Target: a strain normal to the plane of 1.0 % for Ba2Cu2AsP (P-6m2), within 0.2 %. Setting varied: biaxial strain in the (10-10) plane. Each run is calculated with PET-OMAD-S in UPET. Calculations can be performed at -3, -1.5, +1.5 and +3 % only.

A first calculation at -3 % gives 2.1 %. -1.5 % is chosen next because the value is too high and a crystal that is stretched in a plane usually gets thinner across it. The calculation returns 1.0 %. That lies within the tolerance, which ends the search.